**Finding the pressure that gives GaInP2 (R3m) the wanted lattice parameter a**

For GaInP2 (R3m), I searched for the pressure that gives a lattice parameter a of 4.055 Å, within 0.002 Å. The runs used MACE-MPA-0 in MACE. I can only run it at 0, 0.5, 1 and 1.5 GPa.

The first run, at 1.5 GPa, gives 4.037 Å.

The current value is too low. The relevant fact here is that pressure usually shortens the lattice parameters. Following it, the next setting is 0.5 GPa. That run gives 4.056 Å.

That is close enough to the target of 4.055 Å, and I stopped there.